Selecting from crystals that contain tantalum by their density of states near the Fermi level

The aim is to find, among 13 crystals that contain tantalum, a crystal whose density of states near the Fermi level is 0.580 states/eV per atom within 0.050 states/eV per atom. We calculate one candidate after another, using r2SCAN+SOC in VASP. All structures used here had first been relaxed with r2SCAN. The mean atomic mass of each candidate is already known and is listed below.

| candidate | structure | mean atomic mass (u) |
|---|---|---|
| Ta3Nb2 | I4/mmm | 145.73 |
| TaMoSi2 | R-3m | 83.27 |
| Sr2TaFeO6 | P4/mmm | 50.80 |
| TaGe | Cmcm | 126.79 |
| Ta3W5 | Im-3m | 182.76 |
| MgTaPt2 | P4/mmm | 148.85 |
| TaW3 | Ama2 | 183.12 |
| TaSiGe2 | P-4m2 | 88.57 |
| Zr2TaSi2 | P4/mbm | 83.91 |
| TaVN2 | P-6m2 | 64.98 |
| Ti2Ta3 | I4/mmm | 127.72 |
| TaAu | P4/nmm | 188.96 |
| TaRuPb2O6 | P4/mmm | 79.24 |

Among crystals that contain tantalum, a higher mean atomic mass has mostly gone together with a higher density of states near the Fermi level in earlier results. This helps us decide which candidate to try.

The first candidate is TaAu, and its density of states near the Fermi level comes out as 0.944 states/eV per atom.

The result is above the target, so we pick a crystal with a lower mean atomic mass. MgTaPt2, at 148.85 u, gives 0.378 states/eV per atom.

The result is below the target, so we pick a crystal with a higher mean atomic mass. Ta3W5, at 182.76 u, gives 0.458 states/eV per atom.

Too low, so we move to a higher mean atomic mass and try TaW3 (183.12 u). Its result is 0.615 states/eV per atom.

With this result inside the tolerance, the search has found its crystal after four runs.